How the volume per atom of Cu3Ag7Pd2Sn4 (Pm) responds to strain along [001] under uniaxial stress

The target is a volume per atom of 16.646 Å³ for Cu3Ag7Pd2Sn4 (Pm), with a tolerance of 0.005 Å³. The setting varied is the strain along [001] under uniaxial stress. Each run uses PBEsol in VASP 6.6.1. Only the settings -3.6, -2.4, -1.2 and 0 % were available for the runs.

The starting point is 0 %. It gives 16.691 Å³. The value obtained so far is too high. Since stretching a crystal usually gives it more volume, the search moves to -2.4 %. This run gives 16.617 Å³. Fitting a straight line to the last two runs points to about -1.5 %. We take -1.2 % as the nearest option. The result is 16.643 Å³. The result falls within the tolerance. In total, the search took three runs.